## Searching over the thickness of a film with (100) faces for a target minimum direct gap in ZnGeN2 (Pna2_1)

This section shows how the thickness of a film with (100) faces needed for a minimum direct gap of 1.038 eV in ZnGeN2 (Pna2_1) can be found by calculation. We accept a deviation of 0.010 eV and use PBE in GPAW 26.7.0. It should be kept in mind that runs are possible at 5.5, 8.3, 11 and 13.8 Å and at no other settings.

We begin at 13.8 Å and obtain 1.008 eV. With the first run at an end of the range and its result too low, the remaining candidates lie on one side. 11 Å is run next and gives 1.040 eV. With this result the target is met within the tolerance. In total the search required two runs.